This entry searches for the strain along [1-100] under uniaxial stress at which the volume per atom of GaTlTeSe (P-6m2) is 29.40 Å³, allowing 0.01 Å³. PET-OMat-S+D3(BJ) calculations in UPET 0.3.1 supply the values. For reference, the settings that can be run are -2.25, -1.5, -0.75 and 0 %. Values in between cannot be computed directly.

I start at 0 %, which gives 29.70 Å³.

The value so far is too high. Since stretching a crystal usually gives it more volume, the next run moves to -0.75 %, which gives 29.61 Å³.

From the last two runs, a linear estimate gives -2.50 %. The closest setting available is -2.25 %, and it gives 29.41 Å³.

This lies within the tolerance of the target, so the search ends here.